Among crystals that contain germanium, one with the right elastic constant C44

The goal is a crystal with an elastic constant C44 of 82.9 GPa, within 3.0 GPa, from a pool of 8 crystals that contain germanium. Calculations with PET-OMat-S, run in UPET, check the candidates one by one. Earlier calculations supply one number per candidate, the volume per atom:

\begin{tabular}{lrr}
\hline
candidate & structure & volume per atom (Å³) \\
\hline
Ti3Co3Si2Ge & P-6 & 13.22 \\
HfNiGe & P6\_3mc & 15.73 \\
LaMg2Ge2 & P-3m1 & 25.38 \\
Ta3Co3SiGe2 & P-6 & 13.96 \\
ZnGeP2 & I-42d & 20.48 \\
V3Pd3Pt2Ge2 & P3m1 & 17.28 \\
MgAl2GeC & P3m1 & 15.67 \\
Mn4GeTe5 & R-3m & 24.85 \\
\hline
\end{tabular}

Earlier results for crystals that contain germanium show that those with a larger volume per atom mostly have a lower elastic constant C44. This guides the choice of the next candidate. We begin with Ta3Co3SiGe2. Its elastic constant C44 comes out as 117.3 GPa. The value is above the target, so the next choice is V3Pd3Pt2Ge2, with a larger volume per atom of 17.28 Å³, and it gives 41.5 GPa. A straight-line estimate from the last two runs calls for a volume per atom of around 15.47 Å³. Next comes MgAl2GeC, the nearest remaining candidate at 15.67 Å³, which gives 41.8 GPa. Ta3Co3SiGe2 gave the closest result, 117.3 GPa, but it does not settle the question. The runs so far and the rule guiding the search suggest that the crystal in question would have a volume per atom from 13.96 Å³ to 15.67 Å³. No untried candidate falls within those bounds, so the search ends here without a hit.